Among 8 films with (010) faces, the one with an electron affinity of 4.5 eV, within 0.1 eV, is sought. Candidates are calculated one after another with SCAN, using GPAW. Structural relaxation preceded these calculations and was performed with PBEsol. For each candidate, the band gap has been determined in earlier calculations:

| candidate | crystal structure | film | band gap (eV) |
|---|---|---|---|
| Al3Ga2As3P2(010) | Cm | 7.9 Å | 1.423 |
| Li5BrCl4(010) | Immm | 10.3 Å | 5.704 |
| Sr2Ca2H7Br(010) | – | 14 Å, Br at the surface | 3.580 |
| Al3As2P(010) | Cc | 6.0 Å | 0.400 |
| AlH3(010) | Pnnm | 11.0 Å | 3.391 |
| AlGaB2N4(010) | Cm | 7.1 Å | 2.426 |
| Si3Ge4C(010) | Cm | 3.8 Å | 0.608 |
| NaAgH2F4(010) | C2/m | 8.8 Å | 3.090 |

Earlier results for films with (010) faces show that a larger band gap mostly goes with a smaller electron affinity. This tendency guided the choice of candidates. Starting with Al3Ga2As3P2(010), the calculated value is 4.2 eV. To raise the result, a candidate with a smaller band gap is selected: Si3Ge4C(010) (0.608 eV), giving 4.5 eV. This crystal is therefore the one sought.